Which of 12 crystals of space group P3m1 that contain tin has an elastic constant C33 of 186.07 GPa, within 6.00 GPa? To answer this, we calculate the elastic constant C33 of one candidate after another with LDA in CP2K. Earlier work has established the formation energy of all candidates. The values are as follows.

```
candidate  formation energy (eV/atom)
Sn2TeSeS2                       -0.31
Si3Ge2Sn                         0.09
Si3Sn2C                          0.40
SnSeS                           -0.40
Ge2SnTe3                        -0.12
Ge2SnS3                         -0.38
Ge2SnSe3                        -0.27
Sn2Se3S                         -0.36
Si3Sn                            0.13
Sn3SeS5                         -0.46
GeSnSeS                         -0.28
TiSnSe4                         -0.70
```

Among crystals of space group P3m1 that contain tin, a higher formation energy has mostly gone together with a higher elastic constant C33 in earlier results. We use this tendency to choose among the candidates.

Starting with SnSeS, we obtain 32.92 GPa.

The result falls short of the target. We therefore turn to Si3Sn2C, whose formation energy is higher at 0.40 eV/atom, and obtain 203.46 GPa.

This is too high, so a crystal with a lower formation energy is taken next: Si3Ge2Sn, with a formation energy of 0.09 eV/atom. It gives 167.16 GPa.

A linear estimate from the last two results places the target near a formation energy of 0.25 eV/atom. The closest remaining candidate is Si3Sn, with 0.13 eV/atom. It yields 182.17 GPa.

The value is within the tolerance of the target, and this crystal is the one sought.